The aim is to find the biaxial strain in the (0001) plane at which the Fermi velocity of GaAuTeSe (R3m) reaches 4.04 ×10⁵ m/s, within 0.03 ×10⁵ m/s. This is determined by calculations with vdW-DF-cx in VASP. All structures were relaxed beforehand with PBEsol, and these geometries were kept for the present calculations. The runs are restricted to the settings -0.5, 0, +0.5 and +1 %.

Starting at 0 % gave 3.98 ×10⁵ m/s.
A value below the target was obtained, and one run alone gives no direction, so -0.5 % was tried next, with the result 4.12 ×10⁵ m/s.
Neither -0.5 % nor 0 % gives a result within the tolerance of the target, although 4.04 ×10⁵ m/s lies between the two. No further settings are available between them. The best result is 3.98 ×10⁵ m/s, obtained with 0 %, and the target corresponds to about -0.21 % on a straight line between the two results.